At which biaxial strain in the (001) plane does SiSn3C4 (P-43m) have a strain normal to the plane of 1.05 %, to within 0.20 %? Calculations with optB86b-vdW in VASP 6.6.1 are used to answer this. At present, the calculations can be carried out at -2.4, -1.2, +1.2 and +2.4 % only.

The search begins at −2.4 %, which gives 2.08 %. The value so far is too high. Because a crystal that is stretched in a plane usually gets thinner across it, the next run uses +1.2 %, which gives −1.09 %. Using a straight line through the two latest results gives about −1.2 %, and the run at −1.2 %, the nearest setting, gives 1.05 %. The search is complete after three runs, since the value meets the tolerance.